To find the share of Ta replaced by V that brings the lattice parameter c of TaB2 (P6/mmm) to 3.1241 Å (tolerance 0.0100 Å), we ran a series of PET-OMAD-S calculations in UPET. Only the settings 0, 33.3, 66.7 and 100 % are accessible in the present set of runs.

Starting from 33.3 %, we obtain 3.2180 Å. The value exceeds the target, and with a single run the direction is unknown. At 0 %, a second calculation gives 3.2830 Å. From a straight line through the two most recent points, the target lies at roughly 81 %. At 66.7 %, the closest setting available, we obtain 3.1302 Å. The result agrees with the target of 3.1241 Å within the tolerance, so the search stopped here.